Task: find the biaxial strain in the (001) plane at which ZnCd3S4 (P-43m) has a density of 4.734 g/cm³ ± 0.006 g/cm³, using Stillinger-Weber in LAMMPS. Runs can be done only at -1, -0.5, 0, +0.5 and +1 %.

We start at 0 % and obtain 4.681 g/cm³.

So far the result is too low, and stretching a crystal usually lowers its density. The search therefore moves to -1 % and obtains 4.737 g/cm³.

That meets the target 4.734 g/cm³ within the tolerance. Search complete after two runs.

Interpolation between runs puts the exact value of 4.734 g/cm³ at about -0.946 %.